**Finding the pressure that brings CaS (rock salt) to a chosen melting point**

We look for the pressure that brings the melting point of CaS (rock salt) to 3014.51 K, within 40.00 K, using r2SCAN calculations in VASP. Melting was simulated with a machine-learned potential, and the result corrected to r2SCAN. We can compute the crystal only at 0, 1.5, 3 and 6 GPa.

The first run, at 0 GPa, gives 2714.60 K. The search starts at an extreme setting, and the value there is too low. That leaves only one direction to go. Setting 3 GPa comes next and yields 3134.76 K. Drawing a straight line through the two latest points puts the target near 2.1 GPa. At 1.5 GPa, the nearest setting we can use, the value is 2987.32 K. The value falls inside the tolerance around the target, which ends the search after three runs.